Calculations with PBE in GPAW 26.7.0 were used to find the biaxial strain in the (11-20) plane at which the density of Ti3Ta3Al2C4 (P-3m1) is 8.416 g/cm³, within 0.020 g/cm³. There are no runs outside -1.6, -0.8, 0, +0.8 and +1.6 %, so intermediate settings cannot be checked.

Starting at -1.6 % gives 8.526 g/cm³. Current result: too high. Stretching a crystal usually lowers its density, so the correction points one way, and -0.8 % is the next run. It gives 8.425 g/cm³. That is close enough to 8.416 g/cm³ to be within the tolerance, so no further runs are needed.